Using TASK in GPAW, I searched for the biaxial strain in the (0001) plane that brings the minimum direct gap of Ga2TeSe (P6_3mc) to 1.43 eV, within 0.03 eV. I took the crystal structures as relaxed with r2SCAN+D3(BJ) and did not relax them again. The available settings are -1.6, -0.8, 0, +0.8 and +1.6 %. No runs are possible between or beyond these values.

At 0 %, the first run gave 1.61 eV.

The result lies above the target, but one run says nothing about the direction, so I added a run at +0.8 %. That gave 1.45 eV. Since this lies within the tolerance, no further runs were needed. The search took two runs in total.